This search concerns TaNbSb2O10 (Pm) and its volume per atom. The target is 13.89 Å³, with a tolerance of 0.05 Å³. The setting to vary is the biaxial strain in the (001) plane, and the runs use PBEsol in VASP 6.6.1. Runs can be carried out at -2.4, -1.2, 0, +1.2 and +2.4 % and at no other settings.

At 0 %, the first run gives 13.71 Å³. The current value is too low. From physics, stretching a crystal usually gives it more volume. The search therefore moves to +1.2 %. This run gives 13.91 Å³. This value is close enough to 13.89 Å³. The search ends after two runs. By interpolation, the setting for exactly 13.89 Å³ is about +1.08 %.